Objective: a band gap of 0.9 eV ± 0.1 eV among 12 crystals that contain sulfur. Method: DD-r2SCANH in the unnamed code, one candidate per run. The crystal structures were relaxed with r2SCAN+D3(BJ) beforehand. Values of mean atomic mass, available for all candidates, are given in the following table.

\begin{tabular}{lrr}
\hline
candidate & structure & mean atomic mass (u) \\
\hline
H9C12S2NO & P2\_1/c & 9.89 \\
ZrTiS6 & Pm & 41.43 \\
MoS2 & P6\_3/mmc & 53.36 \\
ZrTiSe3S3 & Pm & 59.02 \\
GaInS3 & Cmc2\_1 & 56.14 \\
MoSeS & P-6m2 & 68.99 \\
MoSeS & P-3m1 & 68.99 \\
SiS2 & Ibam & 30.74 \\
HfTiS6 & Pm & 52.34 \\
H2C7S6 & P-1 & 18.56 \\
SiTeS & Ima2 & 62.58 \\
H10C14SNO & P2\_1/c & 8.90 \\
\hline
\end{tabular}

In earlier results for crystals that contain sulfur, mean atomic masses and band gaps mostly moved in opposite directions: a higher mean atomic mass, a smaller band gap. This trend guides the selection here.

1. Starting with H10C14SNO, the calculated band gap is 2.6 eV.
2. This is too high, so a crystal with a higher mean atomic mass is next: ZrTiS6, with 41.43 u. It gives 1.6 eV.
3. Fitting a straight line to the last two results gives a mean atomic mass near 64.20 u. SiTeS, with 62.58 u, is closest among those left and returns 2.3 eV.
4. Contrary to the guiding rule, SiTeS is further from the target. Other factors besides mean atomic mass are involved, and the search goes on. Since the result is above target, MoSeS (P-6m2) is chosen for its higher mean atomic mass of 68.99 u. It gives 1.0 eV.

This is the crystal that was looked for, and the search ends.